The task is to pick from 12 crystals of space group Pmmn one whose maximum zone-centre phonon frequency without LO shift is 566.30 cm⁻¹, to within 20.00 cm⁻¹. I run PBEsol calculations in VASP for one candidate after another.

I use the known mean atomic mass of the candidates, given in the following table.

```
candidate	mean atomic mass (u)
NiPd	83
Ru3Sb	106
CaYb	107
HfTiO4	48
NiPdSi2	55
HfGeO4	53
Ta2Se5	108
MgZnO2	30
TiV	49
MgHgO2	64
MgCdO2	42
PtRu5	117
```

I choose using a trend from earlier results for crystals of space group Pmmn: where the mean atomic mass is higher, the maximum zone-centre phonon frequency without LO shift is mostly lower.

First I calculate HfGeO4: 772.31 cm⁻¹. The value is too high, so the next candidate is MgHgO2, with a higher mean atomic mass of 64 u. It yields 576.13 cm⁻¹. This crystal is the answer, and I need no further candidates.